This section searches for the biaxial strain in the (010) plane that brings the volume per atom of AlIn4As4P (Cm) to 26.634 Å³, to within 0.050 Å³, using r2SCAN calculations in VASP. Calculations can be run only at the settings -3, -2, -1 and 0 %, so the answer has to be taken from among these values.

The first run, at −2 %, gives 25.960 Å³. Here the value is too low, and stretching a crystal usually gives it more volume. This points to −1 % as the next setting, which yields 26.296 Å³. Drawing a straight line through the two latest points puts the target at roughly 0.0 %. At 0 %, the nearest available setting, the result is 26.643 Å³. This is close enough to the target to fall within the tolerance, and the search finishes with three runs.